Finding the biaxial strain in the (100) plane that gives TiSi2O6 (C2) a chosen in-plane stress

For TiSi2O6 (C2), the aim is an in-plane stress of 0.509 GPa, within 0.050 GPa. The biaxial strain in the (100) plane is varied, and each setting is calculated with rigid-ion Morse in LAMMPS. No settings other than -1, -0.5, +0.5 and +1 % can be run.

The first setting tried is -0.5 %. It gives -0.264 GPa.

Because more stretching needs more tensile stress, the search can respond to a value that is too low in a definite way. It continues with +0.5 %. That run gives 0.274 GPa.

A linear estimate from the last two results points to about +0.94 %. The closest setting that can be used is +1 %. It yields 0.493 GPa.

The target is reached at +1 %, where the value is 0.493 GPa. Altogether three runs were made.